# Adjustment of biaxial strain in the (001) plane for a prescribed band gap of ScInSiGeO7 (P1)

For ScInSiGeO7 (P1), the biaxial strain in the (001) plane is to be found at which the band gap equals 4.746 eV to within 0.010 eV. The question is answered by calculations with r2SCANh, using the unnamed plane-wave code. The crystal structures had been relaxed with PBEsol before these calculations. No settings other than -2.4, -1.2, 0, +1.2 and +2.4 % were considered in the calculations.

First, a run at 0 % is performed, giving 4.933 eV.

This is too high, and the direction cannot be told from one run, so a second run is made at +1.2 %, giving 4.853 eV.

The target is estimated at about +2.8 % by a straight line through the two latest runs. The nearest setting that can be used is +2.4 %, and it gives 4.750 eV.

The target 4.746 eV is thereby reached within the tolerance, and no further runs were made.